**Matching a required effective electron mass among crystals of space group Cm**

The search is for a crystal among 9 crystals of space group Cm whose effective electron mass is 0.286 mₑ, within 0.020 mₑ. Candidates are calculated one at a time with LDA in GPAW. Before these calculations, the structures were relaxed with PBEsol.

From earlier calculations, the minimum direct gaps of the candidates are as follows.

<table>
<tr><th>candidate</th><th>minimum direct gap (eV)</th></tr>
<tr><td>MgCd5TeSe5</td><td>0.4</td></tr>
<tr><td>Al4GaInN6</td><td>2.5</td></tr>
<tr><td>AlIn4As2P3</td><td>0.5</td></tr>
<tr><td>BaZr2PbO6</td><td>3.7</td></tr>
<tr><td>AlGaIn2O6</td><td>1.5</td></tr>
<tr><td>CsPTeH2O3</td><td>2.6</td></tr>
<tr><td>Al2GaInO6</td><td>2.8</td></tr>
<tr><td>ZrWMoO8</td><td>2.7</td></tr>
<tr><td>AlGa5N6</td><td>2.2</td></tr>
</table>

Among crystals of space group Cm, a larger minimum direct gap has mostly gone together with a larger effective electron mass in earlier results, and the choice of candidates follows this trend.

AlIn4As2P3 is taken first, with a result of 0.042 mₑ. Too low a result calls for a larger minimum direct gap. The choice falls on AlGa5N6, whose minimum direct gap is 2.2 eV, and it gives 0.196 mₑ. This is too low, so a crystal with a larger minimum direct gap comes next: CsPTeH2O3, with a minimum direct gap of 2.6 eV. It gives 0.619 mₑ. By a linear estimate, a minimum direct gap of about 2.3 eV should meet the target. Among the remaining crystals, Al4GaInN6 lies nearest with 2.5 eV. Its result is 0.267 mₑ. The result agrees with 0.286 mₑ within the tolerance, which identifies this crystal as the one sought.